I looked for the biaxial strain in the (0001) plane at which WMoTe3S (P3m1) has a mean nearest-neighbour distance of 2.6356 Å, allowing 0.0010 Å either way, using rev-vdW-DF2 in VASP. Runs are possible only at the following settings: -2, -1, 0, +1 and +2 %.

I began at −2 %, which gave 2.6240 Å. It is known that stretching a crystal usually moves its atoms apart. As the value was too low, the next run used −1 %, and the result was 2.6299 Å. A linear estimate from the last two runs places the target at about 0.0 %. I ran the nearest available setting, 0 %, and obtained 2.6361 Å. With this result the target is met within the tolerance, after three runs.